**Minimum direct gap of crystals of space group R3c: locating a target value**

Task: find, among 8 crystals of space group R3c, a crystal whose minimum direct gap is 5.26 eV (tolerance 0.09 eV). Method: G0W0@PBE, program: VASP, one candidate per run. The geometries come from an earlier relaxation with PBE.

The candidates, with their known mean atomic mass:

```
candidate  mean atomic mass (u)
AlInO3                       38
ZnGeO3                       37
MgPbO3                       56
ScAlO3                       24
ScGaO3                       33
LiTaO3                       47
LiNbO3                       30
ScInO3                       42
```

Earlier results for crystals of space group R3c show that those with a higher mean atomic mass mostly have a smaller minimum direct gap. This guides the choice of the next candidate. For MgPbO3, the first candidate, the calculated minimum direct gap is 1.60 eV. Since the value is below the target, we move to a lower mean atomic mass and take ScGaO3, whose mean atomic mass is 33 u. The result is 5.23 eV. The result is within the tolerance, so this is the crystal that was looked for.